This search looks for the pressure at which the elastic constant C11 of In2Au (antifluorite) comes to 121 GPa, to within 1 GPa. PBEsol calculations, run in Quantum ESPRESSO. Only 0, 1, 2, 3 and 4 GPa are open for calculation.

At 0 GPa the result is 97 GPa. Too low on the first run, which already used an extreme setting. The search can only continue on the opposite side. 2 GPa gives 109 GPa. Straight-line estimate: 4.0 GPa. Next run at 4 GPa, the nearest available, returns 121 GPa. The target is met within tolerance after three runs. No further runs.